Setting the biaxial strain in the (001) plane to hit a target volume per atom for ZrTi3O8 (Pm)

The volume per atom of ZrTi3O8 (Pm) should come to 17.13 Å³, within 0.02 Å³. I searched for the biaxial strain in the (001) plane that does this, using PBEsol in the unnamed code. The calculations can only be done at -2.4, -1.6, -0.8 and 0 %, so those are the values to pick from.

I started at 0 %. That gave 17.47 Å³. The value so far is too high. We know that stretching a crystal usually gives it more volume. So I tried -1.6 % next. It gives 17.25 Å³.

Drawing a straight line through the last two points gives about -2.47 %. The closest I could run was -2.4 %, which gave 17.12 Å³. This lies within the tolerance of the target. The search took three runs.